In this part we want to find the biaxial strain in the (001) plane at which the in-plane stress of ZnGeN2 (P2_1/c) reaches 1.8 GPa, within 0.4 GPa. To answer this we ran calculations with MACE-MPA-0 in MACE 0.3.16. The calculations could be done at -1.5, -0.75, +0.75 and +1.5 % only.

At -1.5 %, the result is -4.2 GPa.

Since more stretching needs more tensile stress and our value was too low, it made sense to try +0.75 % next. That run gave 2.0 GPa.

This is close enough to 1.8 GPa, and we are done after two runs.

Between the runs we made, exactly 1.8 GPa should be reached near +0.677 %.